The task is to find the share of Ta replaced by Nb that brings the volume per atom of TaGaO4 (P2/c) to 11.019 Å³, within 0.006 Å³. Each run uses MACE-MPA-0 in MACE. Runs are possible at 0, 25, 50, 75 and 100 % only.

The first run, at 75 %, gives 11.084 Å³.

That exceeds the target. To learn which way to go, a second run at 25 % follows and returns 11.020 Å³. The value falls within the tolerance of the target, which ends the search.